Among 16 crystals of space group C2, we look for one whose effective electron mass is 0.819 mₑ, to within 0.090 mₑ. Each candidate is calculated in turn with PBE, using CP2K. Previous calculations provide the band gap for all candidates. They are shown in the table that follows.

| candidate | band gap (eV) |
|---|---|
| Zn2Ge2AsP3 | 0.784 |
| LaYTaNbO8 | 3.637 |
| ZrSiGe2O8 | 4.230 |
| Al2Au2TeSe3 | 0.891 |
| AlInCu2W4O16 | 0.901 |
| Hf3Ge3N8 | 1.772 |
| NaLiTa2Ge2O10 | 3.329 |
| AlGaN2O8 | 4.070 |
| WSi3O8 | 1.238 |
| Al3In4As7 | 0.319 |
| Cd6TeSe3S2 | 0.512 |
| KCrAs2O7 | 1.613 |
| CdGe2SnO7 | 1.525 |
| Si3SO8 | 4.145 |
| Lu2Y2S5O | 2.325 |
| Zn2Sn2AsP3 | 0.404 |

Within crystals of space group C2, earlier results show a larger band gap mostly paired with a larger effective electron mass, and this is what guides the choice here.

For Cd6TeSe3S2, the first candidate, the calculation gives an effective electron mass of 0.063 mₑ. Since the value is too low, the next candidate is Hf3Ge3N8, with a larger band gap of 1.772 eV. Its result is 0.595 mₑ. By a linear estimate the target should lie at a band gap of about 2.303 eV. No remaining candidate is closer than Lu2Y2S5O, at 2.325 eV, and its result is 0.873 mₑ. The result meets the target of 0.819 mₑ within the tolerance, and this crystal is the one sought.